We looked for the share of Mn replaced by W that brings the lattice parameter c of MnB2 (R-3m) to 7.18 Å (tolerance 0.01 Å), calculating with r2SCAN in VASP. We can carry out calculations at 0, 50, 75 and 100 %, and at no other settings.

The first run, at 100 %, gives 7.20 Å. Starting from an extreme setting gave a value above the target. That leaves only the settings on one side, and 75 % comes next, at 7.18 Å. This is close enough to 7.18 Å, and the search ends after two runs.